### Strain along [110] under uniaxial stress as a handle on the uniaxial stress of NaMgSb (P4/nmm)

For NaMgSb (P4/nmm), the task is to tune the strain along [110] under uniaxial stress until the uniaxial stress is −0.3 GPa to within 0.1 GPa. The calculations were done with PBEsol in VASP. Runs are limited to -2, -1, +1 and +2 %, and no other settings are available.

The first setting tried is +2 %, which gives 0.6 GPa.

The current value is too high, and more stretching needs more tensile stress. That makes −1 % the sensible next step. It gave −0.3 GPa. Good enough, as it's inside the tolerance, and the search ends there.